**Adjustment of share of Al replaced by Zn to reach the required density of states near the Fermi level of NbAl6W (P4/mmm)**

The objective was a density of states near the Fermi level of 0.28 states/eV per atom (tolerance 0.01 states/eV per atom) for NbAl6W (P4/mmm), adjusted through the share of Al replaced by Zn. Runs were done in the unnamed code with r2SCAN. The calculations could be set up at 0, 2.08, 4.17 and 8.33 % and at no other settings.

At 2.08 %, the initial run yielded 0.35 states/eV per atom. The result exceeded the target, and a single run did not show which way to go. A second run at 4.17 % gave 0.31 states/eV per atom. The last step went the right way but not far enough, so the next run was at 8.33 %. It gave 0.28 states/eV per atom. That value lay within the tolerance, and the search was closed.